At which share of Sn replaced by In does the lattice parameter c of SiGe3Sn2 (P3m1) reach 10.3765 Å, within 0.0080 Å? This is answered with r2SCAN calculations in the unnamed plane-wave code. Calculations can be carried out only at the following settings: 0, 5.56, 12.5 and 25 %.

At 25 %, the first run gives 10.4575 Å.

With the first run at the end of the available range and its result too high, all remaining candidates lie on one side. 12.5 % is tried next and gives 10.3798 Å.

Here the result falls within the tolerance, which concludes the search.